I search for the thickness of a film with (010) faces that brings the work function of Nb5VN3 (Cm) to 3.816 eV ± 0.002 eV, calculating with PBE in Quantum ESPRESSO 7.5. Runs are available at 4.6, 9.1, 13.7 and 18.2 Å and at no other settings.

I start at 4.6 Å and obtain 3.462 eV. My first run used the setting at one end of the range, and its result came out too low. That leaves only settings on one side, so I ran 9.1 Å next, which gives 3.779 eV. Since the last step helped but did not suffice, I go further, to 13.7 Å, and obtain 3.816 eV. It matches the target of 3.816 eV within the tolerance. Search complete.